The aim is to find the thickness of a film with (11-20) faces at which AlAs (wurtzite) has an ionisation energy of 5.30 eV to within 0.02 eV, using PBE in GPAW. Only 4, 8.1, 12.1 and 16.2 Å can be used as settings for the runs.

At 8.1 Å the result is 5.51 eV.

The value lies above the target, so a second point at 16.2 Å was calculated to fix the direction. It gives 5.31 eV.

Close enough to 5.30 eV, so the search is complete.